This page tracks a search: what biaxial strain in the (001) plane brings the mean nearest-neighbour distance of SiC (zinc blende) to 1.8919 Å, to within 0.0020 Å? The calculations use PET-MAD-S 1.6+D3(BJ) in UPET. We can run the calculations only at -2, -1, 0, +1 and +2 %.

At −1 %, the first calculation yields 1.8724 Å. The current value is too low. Physics tells us that stretching a crystal usually moves its atoms apart. On that basis we pick +1 % next and get 1.8883 Å.

The last step goes the right way but not far enough, so we continue to +2 %. It gives 1.8964 Å. Between +1 % and +2 % there is no further setting to try, and neither result falls within the tolerance of the target. The best we have is +1 %, which gives 1.8883 Å. Interpolating linearly, 1.8919 Å would lie at about +1.4 %.